Which of 11 crystals that contain nitrogen has a density of 9.74 g/cm³, within 0.20 g/cm³? To find out, I calculated the density for one candidate at a time. I used PBE in VASP. Each candidate has a known mean atomic mass. These values are given below.

```
candidate         mean atomic mass (u)
ZrTiWN3 (P3m1)                      61
Ge3Sn3N8 (R-3m)                     49
TiTaN (P4/nmm)                      81
Al3In5N8 (P3m1)                     48
Ga5As4N (R3m)                       66
MoN (NiAs type)                     55
ZrHf2MoN4 (P4mm)                    75
NbRuN (P3m1)                        69
Nb3CrN4 (R-3m)                      48
Nb5CN4 (R-3m)                       53
MgSnN2 (I-42d)                      43
```

Among crystals that contain nitrogen, a higher mean atomic mass mostly goes with a higher density. This is known from earlier results. It helps us choose the next candidate.

First, ZrHf2MoN4 is calculated. The result is 10.86 g/cm³. Since the value is too high, the search moves to a lower mean atomic mass. The next candidate is Ga5As4N, with 66 u. It gives 5.15 g/cm³. Following a linear estimate, the target should lie at a mean atomic mass of about 73 u. No remaining crystal is closer to this than NbRuN, at 69 u. Its result is 8.90 g/cm³. After three runs, no matching crystal was found. The search rule and the earlier results set the expected mean atomic mass between 69 u and 75 u. However, no untried candidate has a mean atomic mass in this interval. The nearest result belongs to NbRuN, with a value of 8.90 g/cm³.